At what biaxial strain in the (001) plane does the minimum direct gap of Ga2O3 (C2/m) come to 4.35 eV, within 0.05 eV? The runs below, done with PBE0@PBE in GPAW 26.7.0, answer this. I should mention that the geometries were relaxed with PBEsol before these calculations were done. Keep in mind that we can run it at 0, +1.5, +3 and +4.5 %, and at no other setting.

Starting at 0 %, the result was 4.75 eV. Next comes +1.5 %, with a result of 4.50 eV. The reason for this choice is that the first run, at an end of the available settings, gave a value that was too high, which leaves only one side open. Drawing a straight line through the last two results puts the target at roughly +2.4 %. The closest setting I could use was +3 %, and it gave 4.23 eV. Neither +1.5 % nor +3 % gives a result within the tolerance, although they are neighbouring settings and 4.35 eV lies between their results. Of the two, +3 % comes closest, at 4.23 eV. Drawing a straight line between the two results puts the target at about +2.3 %.